**Finding the strain along [1-100] under uniaxial stress that gives MoN (NiAs type) the wanted transverse strain**

To find the strain along [1-100] under uniaxial stress that brings the transverse strain of MoN (NiAs type) to -0.30 %, within a tolerance of 0.06 %, a sequence of PET-OMAD-S calculations was run with UPET 0.3.1. Only the settings -2, -1, +1 and +2 % are accessible to the calculations, which restricts the comparison to these points.

The opening run is made at -2 % and returns 0.54 %. The result so far was too high, and since a crystal that is stretched in one direction usually shrinks across it, the next run used -1 %, which gave 0.30 %.

The previous step fell short, though in the correct direction, and a run at +2 % beyond it gives -0.56 %. A straight line through the last two runs reaches the target at about +1.1 %, and the nearest available setting, +1 %, gives -0.27 %. This lies within the tolerance, and the search ended there.